The question is which of 9 films with (0001) faces reaches a surface energy of 0.38 J/m², to within 0.07 J/m². Each candidate is calculated separately with PBE, using SIESTA. Each candidate's mean nearest-neighbour distance is known from earlier calculations. The values are:

| candidate | crystal structure | film | mean nearest-neighbour distance (Å) |
|---|---|---|---|
| YOF(0001) | R-3m | 6.3 Å | 2.31 |
| Si3N4(0001) | P6_3/m | 5.8 Å | 1.68 |
| Mg3Au(0001) | P6_3/mmc | 12.8 Å | 2.78 |
| Ti(0001) | hcp | 11.6 Å | 2.78 |
| CuAu2(0001) | P-3m1 | 13.4 Å | 2.69 |
| Al(0001) | P6_3/mmc | 4.6 Å | 2.84 |
| Re(0001) | P6_3/mmc | 4.5 Å | 2.60 |
| VSi2(0001) | P6_422 | 4.2 Å | 2.46 |
| In(0001) | R-3m | 5.7 Å | 3.35 |

For films with (0001) faces, earlier results give a useful rule: when the mean nearest-neighbour distance is larger, the surface energy is mostly lower. The choice below follows this rule.

First, Re(0001) is calculated. The result is a surface energy of 2.84 J/m². This is too high, so the next candidate should have a larger mean nearest-neighbour distance. We take In(0001), whose mean nearest-neighbour distance is 3.35 Å. It gives 0.34 J/m². The target is met by In(0001), with 0.34 J/m².